# Setting the volume per atom of Si3GeO8 (C2) by variation of biaxial strain in the (001) plane

Target for this series: a volume per atom of 14.459 Å³ for Si3GeO8 (C2), within 0.060 Å³, by adjusting the biaxial strain in the (001) plane. Calculations are done with rigid-ion Morse in LAMMPS. Only the settings -1, 0, +1 and +2 % were available for the calculations.

The initial run at +1 % returned 14.899 Å³.

The present result is too high, and because stretching a crystal usually gives it more volume, the appropriate side of the range is clear. The next run, at 0 %, returned 14.487 Å³.

The target is thus met within the tolerance, and the search concludes.